This search determines the pressure that brings the maximum zone-centre phonon frequency without LO shift of AlAgO2 (P6_3/mmc) to 791.8 cm⁻¹, within 2.0 cm⁻¹. Calculations use PBEsol and are performed in VASP. Runs are available only at the following settings: 0, 2, 4 and 8 GPa.

The initial calculation at 0 GPa yields 781.9 cm⁻¹. The first run used a setting at one end of the available range and gave a value below the target. Only settings on one side remain. The next run uses 2 GPa and gives 791.8 cm⁻¹. This value lies within the tolerance around the target of 791.8 cm⁻¹, so the search stops here.